Screening films that contain chlorine for a target electron affinity

The task is to find, among 13 films that contain chlorine, a crystal whose electron affinity is 4.9 eV within 0.1 eV. Each candidate is computed in turn with LDA in GPAW 26.7.0. The crystal structures used here had previously been relaxed with PBEsol. For each candidate, the band gap from earlier calculations is listed here.

```json
[
  {"candidate": "CsTlICl(110)", "crystal structure": "P4mm", "film": "17.1 Å", "band gap (eV)": 2.5},
  {"candidate": "Na4H2BrCl(11-20)", "crystal structure": "–", "film": "7 Å, Br at the surface", "band gap (eV)": 3.2},
  {"candidate": "K3S2Cl3O7(010)", "crystal structure": "–", "film": "8 Å, S at the surface", "band gap (eV)": 3.3},
  {"candidate": "Mg3H2Cl4(100)", "crystal structure": "I4/mmm", "film": "14.6 Å", "band gap (eV)": 3.7},
  {"candidate": "ZnCl2(100)", "crystal structure": "Pna2_1", "film": "12.8 Å", "band gap (eV)": 3.0},
  {"candidate": "PbCl2(010)", "crystal structure": "Pnma", "film": "6.7 Å", "band gap (eV)": 2.6},
  {"candidate": "Na4H2ICl(11-20)", "crystal structure": "–", "film": "7 Å, I at the surface", "band gap (eV)": 3.1},
  {"candidate": "K3Se2Cl3O7(010)", "crystal structure": "–", "film": "8 Å, Se at the surface", "band gap (eV)": 2.3},
  {"candidate": "Na4H2ClF(11-20)", "crystal structure": "–", "film": "7 Å, F at the surface", "band gap (eV)": 2.9},
  {"candidate": "Mg2PCl(11-20)", "crystal structure": "P-6m2", "film": "11.2 Å", "band gap (eV)": 1.3},
  {"candidate": "AgCl(001)", "crystal structure": "rock salt", "film": "21.8 Å", "band gap (eV)": 0.7},
  {"candidate": "CdBiS2Cl(001)", "crystal structure": "Pnma", "film": "18.8 Å", "band gap (eV)": 0.9},
  {"candidate": "Ba2Ca3Cl10(001)", "crystal structure": "–", "film": "10 Å, Ba at the surface", "band gap (eV)": 4.1}
]
```

To guide the choice, we use a trend from earlier results for films that contain chlorine: those with a larger band gap mostly have a smaller electron affinity.

A first calculation on CsTlICl(110) returns 2.6 eV. To bring the value up, the next candidate has a smaller band gap: AgCl(001) (0.7 eV). It returns 4.9 eV. This is the crystal we were looking for, so the search ends.